## Search among crystals that contain silicon for a target minimum direct gap

This search determines which of 8 crystals that contain silicon reaches a minimum direct gap of 2.39 eV within 0.20 eV. The minimum direct gap is obtained with SCAN in VASP, for one candidate per run.

Earlier calculations give the following values of mean nearest-neighbour distance for the candidates.

```
candidate,mean nearest-neighbour distance (Å)
SnSiO4 (F-43m),1.655
KAlSiO4 (P6_3),1.824
TiSiO4 (Pmn2_1),1.820
SiO2 (rutile),1.760
BaAlSiH (P3m1),2.142
TiSiO4 (Cmmm),1.819
Si7Ge (P-4m2),2.356
Mg4SiPbO8 (F-43m),1.886
```

The choice is guided by earlier results for crystals that contain silicon: in these, the minimum direct gap is mostly smaller where the mean nearest-neighbour distance is larger.

For SiO2, the first crystal calculated, the minimum direct gap comes out as 6.48 eV. Since the value exceeds the target, the search moves to a larger mean nearest-neighbour distance. BaAlSiH, at 2.142 Å, gives 1.41 eV. The value is too low. Mg4SiPbO8, with its smaller mean nearest-neighbour distance of 1.886 Å, is calculated next and yields 2.28 eV. The search is complete: the crystal sought has been identified after three runs.